We want to find, among 12 crystals of space group P3_221, one with a volume per atom of 30.3 Å³, give or take 0.7 Å³. Candidates are calculated one after another with PET-OMat-S+D3(BJ) in UPET.

The table below gives the mean atomic mass of each candidate, which is already known.

| candidate | mean atomic mass (u) |
|---|---|
| GeO2 | 34.88 |
| Se | 78.97 |
| HgS | 116.33 |
| SnO2 | 50.24 |
| HgSe | 139.78 |
| S | 32.06 |
| TeSe | 103.29 |
| HgTe | 164.09 |
| SiO2 | 20.03 |
| HgO | 108.29 |
| Te | 127.60 |
| TiO2 | 26.62 |

Previous results for crystals of space group P3_221 point to a trend: a higher mean atomic mass mostly comes with a larger volume per atom. The search follows this trend.

A first calculation, for S, yields a volume per atom of 23.0 Å³.

The result is too low. Choosing a higher mean atomic mass, we take Se, whose mean atomic mass is 78.97 u, and get 25.3 Å³.

Too low, then, so we look for a higher mean atomic mass and pick HgS (116.33 u). The result is 23.7 Å³.

Contrary to the rule of thumb, HgS takes us further from the target. The mean atomic mass evidently does not decide everything, and we carry on. Since the value is too low, a crystal with a higher mean atomic mass comes next. That is HgTe, at 164.09 u, and it yields 30.4 Å³.

That makes this the crystal we were after, and the search is complete.